**Search among crystals of space group P2/m for a set transverse speed of sound**

Using MACE 0.3.16 with MACE-MPA-0, we calculate the transverse speed of sound of 13 crystals of space group P2/m one by one until one comes to 3.15 km/s, within 0.07 km/s.

The known mean atomic mass of all candidates is listed in the following table.

| candidate | mean atomic mass (u) |
|---|---|
| MnFe2Ni | 56 |
| NbWMo2 | 117 |
| NaW2S4 | 74 |
| CrCoSn2 | 87 |
| NaLiMn2O4 | 25 |
| Sn4Te2SeS | 105 |
| Y2Sc2AlInN6 | 41 |
| Si5Sn | 43 |
| MnFe2Co2Ni7 | 58 |
| MgZn4CdO6 | 41 |
| AlGaCu2O4 | 36 |
| CoCu2Pt | 95 |
| TaSbO5 | 55 |

For crystals of space group P2/m, earlier results link a higher mean atomic mass to a lower transverse speed of sound in most cases. Candidates are picked with this in mind.

1. Starting with TaSbO5, we obtain 3.68 km/s.
2. This is too high, so the next candidate has a higher mean atomic mass: NaW2S4, with 74 u. It gives 2.22 km/s.
3. The straight line through the last two results reaches the target at a mean atomic mass of about 62 u. Next is MnFe2Co2Ni7, whose mean atomic mass of 58 u is nearest, and the result is 3.40 km/s.

Status: no match found. The rule guiding the search, together with the results so far, puts the required mean atomic mass between 58 u and 74 u. None of the candidates not yet computed lies there. Closest result: MnFe2Co2Ni7, with 3.40 km/s.